The question here is at which share of Se replaced by Te the band gap of GaAuGeSe4 (I-4) reaches 0.564 eV, to within 0.010 eV. We answer it with PBE calculations in the unnamed plane-wave code. Runs were not possible at arbitrary settings. We could use 0, 25, 50, 75 and 100 % and no others.

We begin at 75 % and obtain 0.283 eV.

That is lower than we want. One run alone does not show which way the setting should change, so a second run follows at 25 %, giving 0.407 eV.

The last step went the right way, but not far enough, so we go further, to 0 %. This gives 0.560 eV.

This result meets the target within the tolerance, so we stopped the search at this point.